Which of 13 crystals of three elements reaches a minimum direct gap of 3.4 eV, within 0.1 eV? Each candidate is calculated in turn with LDA in CP2K 2026.2.

The table below lists the mean nearest-neighbour distance of every candidate, taken from earlier calculations.

| candidate | structure | mean nearest-neighbour distance (Å) |
|---|---|---|
| Ca2PI | R-3m | 2.927 |
| ZrGeO4 | I-4m2 | 1.909 |
| GaAl3N4 | I-42m | 1.882 |
| Mg3Te2Se | C2/m | 2.835 |
| ScInO3 | P6_3/mmc | 2.063 |
| Zr2TiO6 | P-3m1 | 2.089 |
| CdSnO2 | P4mm | 2.178 |
| GaInO3 | R-3 | 1.978 |
| ScBS3 | R-3c | 1.952 |
| AlGa3Sb4 | Amm2 | 2.625 |
| PbZrO3 | P4mm | 2.112 |
| Ca2AsI | R-3m | 2.972 |
| LaAgO2 | P6_3/mmc | 2.106 |

Among crystals of three elements, a larger mean nearest-neighbour distance has mostly come with a smaller minimum direct gap in earlier results, which guides the selection.

Starting with ScBS3, the result is 1.7 eV.

Since the result is too low, GaAl3N4 is taken next, with its smaller mean nearest-neighbour distance of 1.882 Å. It gives 3.4 eV.

This is the crystal in question, and no further candidates need be examined.